Here is the search for a band gap of 3.167 eV, within 0.070 eV, among 15 crystals that contain aluminium. The band gap was calculated for one candidate at a time, with r2SCAN+D3(BJ) in GPAW 26.7.0. Here are the formation energies of the candidates, as known from previous calculations:

```json
[
  {"candidate": "AlB3P2N2", "structure": "Cm", "formation energy (eV/atom)": -0.386},
  {"candidate": "Al2AsN", "structure": "P3m1", "formation energy (eV/atom)": -0.448},
  {"candidate": "Al8Se7S", "structure": "Pm", "formation energy (eV/atom)": -0.843},
  {"candidate": "AlAs", "structure": "zinc blende", "formation energy (eV/atom)": -0.606},
  {"candidate": "Al4As3P", "structure": "I-42m", "formation energy (eV/atom)": -0.635},
  {"candidate": "BaAl2C2", "structure": "P-3m1", "formation energy (eV/atom)": -0.111},
  {"candidate": "AlB5P3N3", "structure": "P3m1", "formation energy (eV/atom)": -0.306},
  {"candidate": "Al6Te2Se3S", "structure": "Cm", "formation energy (eV/atom)": -0.704},
  {"candidate": "Al6Se5S", "structure": "Cm", "formation energy (eV/atom)": -0.853},
  {"candidate": "Al3Sb2As", "structure": "P3m1", "formation energy (eV/atom)": -0.321},
  {"candidate": "Al3B5N8", "structure": "Amm2", "formation energy (eV/atom)": -0.988},
  {"candidate": "AlP", "structure": "rock salt", "formation energy (eV/atom)": -0.402},
  {"candidate": "NbAlAs2Cl2", "structure": "P2/m", "formation energy (eV/atom)": -0.596},
  {"candidate": "Al7GaTe3Se3S2", "structure": "Pm", "formation energy (eV/atom)": -0.684},
  {"candidate": "AlSb", "structure": "wurtzite", "formation energy (eV/atom)": -0.232}
]
```

Within crystals that contain aluminium, earlier results point to a smaller band gap for those with a higher formation energy in most cases, so I used that as a guide.

The search began with AlAs, giving 1.802 eV.

Since the result is below the target, I picked Al6Se5S, whose formation energy is lower, at -0.853 eV/atom. It came out at 1.560 eV.

Al6Se5S went the wrong way, contrary to the rule of thumb, which shows that the formation energy is not the whole story. Being below the target, this pointed towards a lower formation energy, so I took Al3B5N8 next, with a formation energy of -0.988 eV/atom, and got 3.131 eV.

So the answer is Al3B5N8, at 3.131 eV, found in three runs.